**Finding a crystal with a specified elastic constant C11 among crystals that contain calcium**

This search looks for an elastic constant C11 of 202.9 GPa, within 10.0 GPa, among 9 crystals that contain calcium. Each candidate is calculated in turn with SevenNet-0 in SevenNet.

Known values of the mean nearest-neighbour distance, from earlier calculations, are listed for each candidate in the table.

| candidate | structure | mean nearest-neighbour distance (Å) |
|---|---|---|
| Ca2Eu2As2O | I4/mmm | 2.6480 |
| Ca2ZrTiO6 | P4mm | 2.0023 |
| CaTiO3 | cubic perovskite | 2.1055 |
| Ca2WTeO8 | I-4 | 1.9486 |
| Ca3Ag3As2P | P-62m | 2.8200 |
| SrCaNb2O6 | P4/mmm | 2.1941 |
| CaSc2CO2 | I4/mmm | 2.2394 |
| CaOsSeO2 | P4/mmm | 2.2561 |
| Ca2Al3As3 | P4mm | 2.7820 |

Earlier results for crystals that contain calcium show that a larger mean nearest-neighbour distance mostly goes with a lower elastic constant C11. This trend guides the choice of candidates.

Our first candidate, Ca3Ag3As2P, yields 82.8 GPa.

The result is too low. We therefore pick a crystal with a smaller mean nearest-neighbour distance: CaOsSeO2, at 2.2561 Å. It gives 247.2 GPa.

The value lies above the target, so we move to a larger mean nearest-neighbour distance. Ca2Eu2As2O has 2.6480 Å and gives 104.8 GPa.

The search ends without a match. The results so far and the search rule place the wanted crystal at a mean nearest-neighbour distance between 2.2561 Å and 2.6480 Å. No untried candidate has a mean nearest-neighbour distance in that range. The closest result was that of CaOsSeO2, at 247.2 GPa.